We search 12 films with (110) faces for an electron affinity of 2.494 eV, within 0.200 eV, with one PBE0@PBE calculation in GPAW per candidate. Before the calculations, each structure was relaxed with PBEsol. From earlier calculations, the candidates have the following band gaps.

```json
[
  {"candidate": "BaZnF4(110)", "crystal structure": "Cmc2_1", "film": "12.1 Å", "band gap (eV)": 7.769},
  {"candidate": "CdS(110)", "crystal structure": "zinc blende", "film": "4.2 Å", "band gap (eV)": 3.765},
  {"candidate": "GaIn2N3(110)", "crystal structure": "–", "film": "11 Å, Ga at the surface", "band gap (eV)": 1.457},
  {"candidate": "PtSnS4(110)", "crystal structure": "Imma", "film": "10.2 Å", "band gap (eV)": 2.036},
  {"candidate": "ZnSnP2(110)", "crystal structure": "I-42d", "film": "4.0 Å", "band gap (eV)": 2.540},
  {"candidate": "Pb2SeS(110)", "crystal structure": "P2/m", "film": "11.0 Å", "band gap (eV)": 1.867},
  {"candidate": "BaPbTe2(110)", "crystal structure": "–", "film": "10 Å, Pb at the surface", "band gap (eV)": 1.947},
  {"candidate": "K2PtCl6(110)", "crystal structure": "Fm-3m", "film": "6.9 Å", "band gap (eV)": 4.272},
  {"candidate": "CsI(110)", "crystal structure": "CsCl type", "film": "15.9 Å", "band gap (eV)": 5.170},
  {"candidate": "ZnCdTe2(110)", "crystal structure": "I-42d", "film": "4.5 Å", "band gap (eV)": 3.616},
  {"candidate": "GaP(110)", "crystal structure": "zinc blende", "film": "11.5 Å", "band gap (eV)": 2.409},
  {"candidate": "ZrSiO4(110)", "crystal structure": "I4_1/amd", "film": "9.4 Å", "band gap (eV)": 7.153}
]
```

Since earlier results for films with (110) faces show that a larger band gap mostly goes with a smaller electron affinity, the choice follows this trend.

The first candidate, BaPbTe2(110), gives 4.058 eV. Since the result is too high, we turn to a larger band gap and take K2PtCl6(110) (4.272 eV). It gives 4.224 eV. The result for K2PtCl6(110) runs against the rule of thumb and lies further from the target, so more than the band gap matters. We continue. Being too high, the result calls for a larger band gap. ZrSiO4(110), with 7.153 eV, gives 2.336 eV. This result is within tolerance of the target, so this is the crystal sought.